The strain along [001] under uniaxial stress is varied until the minimum direct gap of MgZn2SnO4 (Cm) equals 1.597 eV to within 0.005 eV. Each run is a calculation with rev-vdW-DF2 in VASP. The set of admissible settings is restricted to 0, +1.5, +3 and +4.5 %.

An initial calculation at 0 % yields 1.677 eV. At the extreme setting used first, the computed value is too high. The remaining settings lie on a single side, and +1.5 % is taken next. It gives 1.638 eV. From the last two points, a linear estimate puts the target at roughly +3.1 %. Using +3 %, the nearest available setting, the calculation gives 1.610 eV. The last step went in the right direction but not far enough, so the next run is made further on, at +4.5 %. It gives 1.585 eV. The workflow reports no setting within the tolerance. The target of 1.597 eV falls between the results for the adjacent settings +3 % and +4.5 %. The smaller deviation occurs at +4.5 %, which gives 1.585 eV, and a straight-line interpolation between the two results reaches the target at about +3.8 %.

A complete record of the runs described above, in the order of execution, is given below.

| strain (%) | minimum direct gap (eV) |
|---|---|
| 0 | 1.677 |
| 1.5 | 1.638 |
| 3 | 1.610 |
| 4.5 | 1.585 |